This entry tracks a search over biaxial strain in the (001) plane for Si4GeSn (Imm2). The target is a band gap of 0.67 eV within 0.01 eV, and each run uses HSE06@PBE in GPAW. Relaxation of the structures was done separately, with PBEsol, ahead of these runs. Runs can be done at 0, +0.5, +1 and +1.5 % only.

A first run is made at 0 % and gives 0.84 eV. With the starting run at the edge of the range and its value too high, all remaining candidates lie on one side. Result for +0.5 %: 0.81 eV. Still short of the target, though the direction was right. Next is +1 %, with 0.79 eV. The value moved toward the target without reaching it. A run further along, at +1.5 %, returns 0.67 eV. That is within tolerance, so the search stops here.